## Mean nearest-neighbour distance of SnSe2 (CdI2 type) and the biaxial strain in the (0001) plane required for a given value

This entry determines, by calculations with PET-OMat-S+D3(BJ) in UPET 0.3.1, the biaxial strain in the (0001) plane that brings the mean nearest-neighbour distance of SnSe2 (CdI2 type) to 2.7434 Å within 0.0020 Å. Calculations are available at the following settings only: -1, 0, +1 and +2 %.

At +2 %, the starting point, the result is 2.7545 Å. The value so far is too high. Since stretching a crystal usually moves its atoms apart, the next setting is +1 %, which gives 2.7435 Å. This falls within the tolerance of the target, so the search ends.